The goal is to find, among 12 crystals of space group Amm2, one with a formation energy of −2.481 eV/atom ± 0.100 eV/atom. Each candidate is calculated with PBEsol in VASP.

Previous calculations provide the mean nearest-neighbour distance of every candidate, as listed below.

```
candidate        mean nearest-neighbour distance (Å)
SrCaTa2O6                                      2.119
B4BiP3                                         1.994
Cd3PbS4                                        2.560
Co3Cu3Bi2                                      2.509
Si14GeSn                                       2.364
ScInN2                                         2.245
Al2Ga2In4Sb3As5                                2.560
ScZr2TlO6                                      2.021
TaNb4P5                                        2.522
TiWO5                                          1.883
Zn4SeS3                                        2.334
Ni2CuAg3                                       2.574
```

Among crystals of space group Amm2, a larger mean nearest-neighbour distance has mostly gone with a higher formation energy in earlier results. The search uses this to pick candidates.

The first candidate is Co3Cu3Bi2, with a formation energy of 0.319 eV/atom. That is too high, so a crystal with a smaller mean nearest-neighbour distance comes next: TiWO5, with a mean nearest-neighbour distance of 1.883 Å. It gives −2.506 eV/atom. This crystal meets the target of −2.481 eV/atom within tolerance, so the search stops.